### Mean nearest-neighbour distance of ZrMo3C2N2 (P-3m1) as a function of biaxial strain in the (11-20) plane

We look for the biaxial strain in the (11-20) plane that brings the mean nearest-neighbour distance of ZrMo3C2N2 (P-3m1) to 2.1978 Å (tolerance 0.0010 Å), calculating with PET-OMAD-S in UPET 0.3.1. Runs are restricted to 0, +1, +2 and +3 %, and no other settings can be requested.

The first run, at 0 %, gives 2.1778 Å. Stretching a crystal usually moves its atoms apart. With the value so far too low, the search continues at +1 %, which yields 2.1851 Å. The last two runs, joined by a straight line, point to about +2.7 %. The closest setting we can use is +3 %, giving 2.1979 Å. The result lies within the tolerance, and the search ends after three runs.